The aim is an effective electron mass of 0.301 mₑ (within 0.008 mₑ) among 8 crystals of four elements. PBE+D3 calculations in Quantum ESPRESSO 7.5 treat one candidate at a time. Before the present calculations, each structure was relaxed with PBEsol.

From earlier calculations, the band gap of every candidate is already known and is given in the following table.

| candidate | band gap (eV) |
|---|---|
| Al2GaIn2N5 (R3m) | 0.758 |
| Zn3Be2Se2S3 (R3m) | 2.110 |
| Zn3Cd2Se2S3 (R3m) | 0.850 |
| Al3In4As4P3 (R3m) | 0.497 |
| Al2GaInO6 (R3) | 3.258 |
| KLaSn2O6 (I-42m) | 1.746 |
| AlGaAsP (Pmm2) | 1.252 |
| Zn2SiGeN4 (Pc) | 2.737 |

Within crystals of four elements, previous results link a larger band gap mostly to a larger effective electron mass. The next candidate is chosen with this in mind.

First in line is Al3In4As4P3, with an effective electron mass of 0.061 mₑ. A larger band gap is needed, and Zn2SiGeN4 (2.737 eV) is calculated next, returning 0.263 mₑ. A straight line through the last two results puts the target at a band gap of about 3.158 eV. Closest among those left is Al2GaInO6 (3.258 eV), which gives 0.299 mₑ. With this, the crystal sought is found after three runs.